Search over share of Ge replaced by Si for a wanted mean nearest-neighbour distance of ZnGeP2 (P-4m2)

The share of Ge replaced by Si at which the mean nearest-neighbour distance of ZnGeP2 (P-4m2) reaches 2.2891 Å, within 0.0010 Å, was determined by calculations with PBEsol in VASP 6.6.1. Only 0, 33.3, 66.7 and 100 % are available as settings for these runs.

At 0 %, the first run gave 2.3305 Å. Since the first run already used an extreme setting and its value came out too high, the search could only continue in one direction. The next run was made at 66.7 %, which gave 2.2930 Å.

This moved toward the target but not far enough, and the next run was made further on, at 100 %. It gave 2.2894 Å. This lies within the tolerance, and the search was stopped after three runs.

All runs described above are listed below in the order in which they were made.

| share replaced (%) | mean nearest-neighbour distance (Å) |
|---|---|
| 0 | 2.3305 |
| 66.7 | 2.2930 |
| 100 | 2.2894 |